**Identification of a crystal of prescribed formation energy among crystals of space group Pmm2**

Calculations with HSE06 in the unnamed plane-wave code were performed for one candidate at a time, in order to identify among 10 crystals of space group Pmm2 one whose formation energy is -0.2595 eV/atom, within 0.0500 eV/atom. Earlier calculations have provided the volume per atom for each candidate. These values are given below.

| candidate | volume per atom (Å³) |
|---|---|
| Cd4SeS3 | 26.320 |
| NiIrSi2 | 12.380 |
| HfTi2VN4 | 9.685 |
| Ga2In2Sb3As | 30.294 |
| Hg4SeS3 | 26.769 |
| HfTi2MoN4 | 9.996 |
| Zn4SeS3 | 20.720 |
| Pb6Te3Se2S | 31.733 |
| AlGa3Bi3As | 29.543 |
| ZrHfTi2N4 | 10.543 |

Earlier results for crystals of space group Pmm2 show that those with a larger volume per atom mostly have a higher formation energy. This relation was used to guide the choice of candidates. The first candidate is HfTi2VN4, whose formation energy was calculated as -1.5232 eV/atom. A crystal with a larger volume per atom was needed after this low value, and Ga2In2Sb3As, at 30.294 Å³, was calculated, giving -0.2449 eV/atom. This crystal was therefore identified as the one sought, after two runs.